**Selecting the pressure for a given volume per atom in FeCoSi4 (R-3m)**

The question considered here is which pressure brings the volume per atom of FeCoSi4 (R-3m) to 12.394 Å³, to within 0.040 Å³. It is answered by calculations in UPET 0.3.1 with PET-OMat-S. Runs were possible at 0, 5, 10 and 15 GPa only, and the discussion below is confined to these settings.

As a starting point, the calculation at 0 GPa gives 12.987 Å³. At 10 GPa, the calculation gives 12.388 Å³. This setting was selected because the preceding value was too high and because pressure lowers the volume per atom. This is sufficiently close to the target value of 12.394 Å³, and the search ends here. Between the runs, interpolation gives about 9.90 GPa as the setting at which the value would be exactly 12.394 Å³.